**Finding the pressure that gives SiCO4 (Cmmm) a chosen lattice parameter b**

The aim is to find the pressure at which SiCO4 (Cmmm) has a lattice parameter b of 5.98 Å, within 0.03 Å. The runs use r2SCAN+rVV10 in the unnamed code. Runs can be made at 0, 5, 10, 15 and 20 GPa only.

The first run, at 15 GPa, gives 5.72 Å.

The result so far was too low. Since pressure usually shortens the lattice parameters, the next run used 5 GPa. It gave 5.98 Å.

The result lies within the tolerance. No further runs were needed.